The question is at which biaxial strain in the (0001) plane the volume per atom of Ti3Co3SiGe2 (P-62m) reaches 12.594 Å³, to within 0.030 Å³. We answer it by calculation with PBEsol in VASP 6.6.1. It is worth stating the constraint explicitly: the only settings available for runs are -4.5, -3, -1.5 and 0 %.

The first calculation is done at 0 %. It gives 13.003 Å³. The value so far is too high. Since stretching a crystal usually gives it more volume, the next setting should lie on the side this indicates, and so we take -1.5 %, which gives 12.810 Å³. A linear estimate from the last two runs puts the target at roughly -3.2 %. The nearest setting is -3 %, which gives 12.605 Å³. That lies within the tolerance of the target, so the search ends here.

Set out in sequence, the runs just described are as follows.

```
strain (%)  volume per atom (Å³)
0                         13.003
-1.5                      12.810
-3                        12.605
```